Task: among 14 crystals of two elements, find one with a Young's modulus of 160.4 GPa ± 9.0 GPa. Candidates are calculated one by one with PET-OMAD-S in UPET 0.3.1.

The table below lists the volume per atom for each candidate, as obtained in earlier calculations.

| candidate | volume per atom (Å³) |
|---|---|
| CuS (zinc blende) | 16.840 |
| CdCu5 (P6/mmm) | 13.530 |
| TaP2 (C2/m) | 15.566 |
| CdPt3 (Cu3Au type) | 15.726 |
| RbCl (CsCl type) | 29.356 |
| ScS (NiAs type) | 17.367 |
| TlCl (rock salt) | 31.712 |
| AlAg (NiAs type) | 16.102 |
| BiSb (rock salt) | 31.240 |
| NbAg3 (Fm-3m) | 16.804 |
| Rh2O3 (R-3c) | 10.414 |
| Si9Sn5 (R3m) | 24.801 |
| Te3Se5 (Pm-3m) | 25.027 |
| AlAg (P-3m1) | 16.265 |

Previous results show that, for crystals of two elements, the volumes per atom and Young's moduli mostly move in opposite directions: a larger volume per atom goes with a lower Young's modulus. The choice was made accordingly.

First run, Si9Sn5: Young's modulus 79.3 GPa.

This is too low, so a crystal with a smaller volume per atom is taken next: ScS, with 17.367 Å³. It gives 138.8 GPa.

The target corresponds, by a straight line through the two latest results, to a volume per atom of about 14.668 Å³. TaP2 is closest at 15.566 Å³. It gives 251.5 GPa.

By the linear estimate, the volume per atom should be about 17.022 Å³. Nearest among the remaining crystals: CuS, 16.840 Å³, giving 42.6 GPa.

To raise the value, CdPt3 is calculated (volume per atom 15.726 Å³, smaller): 156.3 GPa.

Target reached by CdPt3 (156.3 GPa). The search ends after five runs.